Crystals of space group C2/m and the search for a wanted Debye temperature

Which of 10 crystals of space group C2/m has a Debye temperature of 495 K, within 20 K? We calculate the Debye temperature with PET-OMAD-S in UPET, one candidate at a time.

Each candidate comes with a known mean atomic mass, listed here.

```json
[
  {"candidate": "WMo3N4", "mean atomic mass (u)": 66},
  {"candidate": "Ta2Nb4N3", "mean atomic mass (u)": 86},
  {"candidate": "CuAu3Sn4", "mean atomic mass (u)": 141},
  {"candidate": "ZrHf5N6", "mean atomic mass (u)": 89},
  {"candidate": "NaLi2Rh3O6", "mean atomic mass (u)": 37},
  {"candidate": "InPt4Sb", "mean atomic mass (u)": 169},
  {"candidate": "Zr6C5", "mean atomic mass (u)": 55},
  {"candidate": "Ti6C5", "mean atomic mass (u)": 32},
  {"candidate": "W3Mo5N8", "mean atomic mass (u)": 71},
  {"candidate": "Hf6C5", "mean atomic mass (u)": 103}
]
```

The choice of the next candidate follows a trend seen in earlier results for crystals of space group C2/m: a higher mean atomic mass mostly comes with a lower Debye temperature.

A first calculation, for W3Mo5N8, returns 639 K. Too high a value calls for a higher mean atomic mass. With 103 u, Hf6C5 fits, and its calculation yields 463 K. A straight line through the last two results puts the target at a mean atomic mass of about 97 u. Among the remaining candidates, ZrHf5N6 comes nearest (89 u), and it gives 505 K. This crystal matches the target 495 K and ends the search after three runs.